**Biaxial strain in the (001) plane as a control on the density of Al2SnO5 (Cmcm)**

This search looks for the biaxial strain in the (001) plane that brings the density of Al2SnO5 (Cmcm) to 4.681 g/cm³ within 0.006 g/cm³. All runs use MACE-MPA-0 in MACE. Runs are possible at -0.8, 0, +0.8 and +1.6 % only, so the answer has to be one of these settings.

The first run, at +1.6 %, gives 4.572 g/cm³. The value so far is too low. Since stretching a crystal usually lowers its density, the next setting is 0 %, which gives 4.648 g/cm³. Linear estimation from the last two runs gives about -0.69 %. At -0.8 %, the closest setting available, the result is 4.684 g/cm³. The run at -0.8 % gives 4.684 g/cm³, which meets the target of 4.681 g/cm³, after three runs in all.